At which pressure does the density of Na3SbSe4 (I-43m) come to 4.696 g/cm³, within 0.030 g/cm³? The following runs with LDA in SIESTA settle this. The workflow can run calculations only at 0, 1.5, 3, 4.5 and 6 GPa.

At 0 GPa, the first calculation gives 4.319 g/cm³.

So far the result is too low, and pressure raises the density. The search therefore moves to 3 GPa, on the side that corrects this, and obtains 4.706 g/cm³. With that, the target is reached within the tolerance and the workflow stops.